## Which of the films with (100) faces has the work function we want

I used PBE in VASP 6.6.1 to find which of 10 films with (100) faces reaches a work function of 4.36 eV. The tolerance was 0.06 eV, and each run covered one candidate.

Here is the mean nearest-neighbour distance of each candidate, taken from earlier calculations.

| candidate | crystal structure | film | mean nearest-neighbour distance (Å) |
|---|---|---|---|
| Ba2Sb(100) | I4/mmm | 7.9 Å | 3.560 |
| Al3Ag2Sn3(100) | – | 10 Å, Sn at the surface | 2.843 |
| MgZn(100) | Pmmn | 6.2 Å | 2.737 |
| Zr2TiNbSi4(100) | – | 8 Å, Nb at the surface | 2.513 |
| ZrNiP2(100) | P4/nmm | 5.4 Å | 2.385 |
| Co3Ni2RhIr2(100) | – | 10 Å, Rh at the surface | 2.500 |
| Ag(100) | C2/m | 7.3 Å | 2.864 |
| TiNbO4(100) | Cmmm | 6.7 Å | 1.911 |
| InNi2Sb(100) | Pmn2_1 | 7.6 Å | 2.526 |
| SnSb(100) | P4/mmm | 18.6 Å | 3.051 |

Among films with (100) faces, a larger mean nearest-neighbour distance mostly goes with a smaller work function. That is what earlier results show. It guided my choice here. Al3Ag2Sn3(100) came first. Its work function is 4.00 eV. That is too low. So the next candidate has a smaller mean nearest-neighbour distance: InNi2Sb(100), at 2.526 Å. It gives 4.36 eV. That settles it, after two runs in total.